# Selecting films with (010) faces by electron affinity

The electron affinity of 10 films with (010) faces is calculated one by one with HSEsol in VASP until one comes to 3.463 eV within 0.060 eV. The crystal structures were relaxed beforehand with PBEsol.

The following values of band gap come from earlier calculations on the candidates.

\begin{tabular}{lrrr}
\hline
candidate & crystal structure & film & band gap (eV) \\
\hline
Ga3AlN4(010) & Cm & 7.9 Å & 3.21 \\
Ge5Te2Se2S(010) & Cm & 8.0 Å & 1.13 \\
AlGa2SbAs2(010) & Imm2 & 10.3 Å & 1.07 \\
Pb3SeS2(010) & Immm & 12.0 Å & 1.52 \\
HfTiO4(010) & P2\_1/m & 5.8 Å & 5.76 \\
Ca2HF3(010) & – & 7 Å, H at the surface & 5.66 \\
Si2Ge3Sn(010) & Imm2 & 12.1 Å, H-capped & 1.14 \\
Y2ScGaN4(010) & Cm & 8.1 Å & 1.41 \\
AlGa3InAs5(010) & Imm2 & 8.1 Å & 1.54 \\
Y2ScAlN4(010) & C2/m & 4.9 Å & 1.35 \\
\hline
\end{tabular}

Within films with (010) faces, earlier data link a larger band gap with a smaller electron affinity in most cases. This guides the choice, and the rule is not applied beyond films with (010) faces.

The search begins with AlGa2SbAs2(010), whose electron affinity comes out at 4.147 eV. This is too high, so a crystal with a larger band gap is next: Ga3AlN4(010), with 3.21 eV. It gives 3.410 eV. The value lies within the tolerance, so this crystal is the answer to the search.